The target is a mean nearest-neighbour distance of 2.5591 Å for InAgSe2 (I-42d), with a tolerance of 0.0040 Å. The setting varied is pressure, and each point is calculated with PBEsol in GPAW. No settings other than 0, 1.5, 3 and 6 GPa can be run.

A first calculation at 0 GPa returns 2.6056 Å. The current value is too high. It is known that pressure usually brings the atoms closer together. Accordingly, 1.5 GPa comes next and yields 2.5824 Å. A linear estimate from the last two points gives about 3.0 GPa. The closest setting available, 3 GPa, gives 2.5616 Å. The tolerance is met, and the search concludes.